SevenNet-0 calculations in SevenNet are run on 11 crystals that contain calcium, one at a time, until one shows a mean nearest-neighbour distance of 2.068 Å within 0.040 Å. The mean atomic mass of each candidate is known in advance and given below.

```
candidate              structure  mean atomic mass (u)
Ca2PdCl2O2                I4/mmm                 41.35
SrCaTiSnO6                   I-4                 39.03
CsCaH3          cubic perovskite                 35.20
CaHfAl2O6                   Pmma                 36.85
Ba2Ca2Li3MgZn4                Pm                 55.12
CaZrIn3Sn3                  P4mm                103.99
Ca3BiPO8                     R3m                 37.55
CaYCuAgO5                   P4mm                 42.27
CaCu2Ge2                  I4/mmm                 62.49
Ca2Sc2O5                    Ima2                 27.78
BaCaSn2O6                 P4/mmm                 51.08
```

In earlier results on crystals that contain calcium, the mean nearest-neighbour distance was mostly larger for those with a higher mean atomic mass. This trend guides the choice.

We begin with Ba2Ca2Li3MgZn4. Its mean nearest-neighbour distance comes out as 3.014 Å.

The value is too high. Moving to a lower mean atomic mass, we take Ca2Sc2O5, whose mean atomic mass is 27.78 u, and obtain 2.076 Å.

That matches the target of 2.068 Å, and the search among the crystals stops here.